### Finding the right biaxial strain in its plane for a chosen mean nearest-neighbour distance in CoCl2 (single layer)

The goal is a mean nearest-neighbour distance of 2.4464 Å for CoCl2 (single layer), give or take 0.0020 Å. The question is what biaxial strain in its plane gets there. We use PBE calculations in GPAW to find out. Runs were possible at a fixed set of settings only. These were 0, +1.2, +2.4 and +3.6 %.

The first run is at 0 %. It gives 2.4417 Å.

The current value is too low. Here the physics helps, since stretching a crystal usually moves its atoms apart. The next setting is therefore +1.2 %. It gives 2.4525 Å. Between 0 % and +1.2 % there are no other settings to try. Their results fall on either side of 2.4464 Å, but neither is close enough. The nearer one is 0 %, which gives 2.4417 Å. A straight line between the two results crosses the target at about +0.5 %.